## Strain along [0001] under uniaxial stress required for a target mean nearest-neighbour distance of BP (wurtzite)

At which strain along [0001] under uniaxial stress does the mean nearest-neighbour distance of BP (wurtzite) reach 1.9554 Å, within 0.0010 Å? Calculations with r2SCAN in the unnamed code answer this. The accessible settings are limited to -3.6, -2.4, -1.2 and 0 %.

The search begins at 0 %, giving 1.9591 Å. With the value too high and given that stretching a crystal usually moves its atoms apart, the next run uses -2.4 %. It gives 1.9439 Å.

The target lies between the results at -2.4 % and 0 %, so the next run is at -1.2 %, between them. It gives 1.9557 Å. The result is within the tolerance, so the search stops here, after three runs.